## Finding the thickness of a film with (001) faces that gives CaZnAg (C2/m) a target mean nearest-neighbour distance

The target here is a mean nearest-neighbour distance of 2.763 Å for CaZnAg (C2/m), accepted within 0.001 Å. Runs at different values of the thickness of a film with (001) faces are calculated with PBEsol in Quantum ESPRESSO until one meets it. Runs are available only at the following settings: 5.3, 10.6, 15.9 and 21.1 Å.

The first run, at 15.9 Å, gives 2.760 Å.

This is below the target, and a single run does not show which way to move, so a second run is made at 5.3 Å. It gives 2.694 Å.

The last step increased the distance to the target, so the next setting, 21.1 Å, lies on the other side. It gives 2.763 Å.

This value matches 2.763 Å within the tolerance, which ends the search.